## A computational search of crystals that contain iodine for a specified effective hole mass

The effective hole mass is to be calculated, candidate by candidate, for 8 crystals that contain iodine until one matches 0.7 mₑ within 0.1 mₑ. All runs use PBEsol in GPAW 26.7.0.

The table lists the band gap for every candidate, taken from previous calculations.

| candidate | structure | band gap (eV) |
|---|---|---|
| TlBiI4 | Cmmm | 0.7 |
| Tl2SnPbI6 | P4/mmm | 0.4 |
| CsRbBa2I6 | Pmn2_1 | 3.6 |
| Na3I2Br | P4/mmm | 2.1 |
| NaAg3I4 | P-43m | 1.7 |
| Cs2LuAgI6 | Fm-3m | 2.0 |
| Na2LuAgI6 | Fm-3m | 1.9 |
| Cs3I2Br | Cmmm | 3.8 |

Earlier results for crystals that contain iodine show that a larger band gap mostly goes with a larger effective hole mass, which guides the choice of candidates.

First, Cs2LuAgI6 is calculated, yielding 0.5 mₑ.

Since the value lies below the target, we choose CsRbBa2I6, a crystal with a larger band gap (3.6 eV). It returns 1.0 mₑ.

This is too high, so a crystal with a smaller band gap follows: Na3I2Br, with 2.1 eV. It gives 0.7 mₑ.

No further candidates need to be examined, since this crystal meets the tolerance.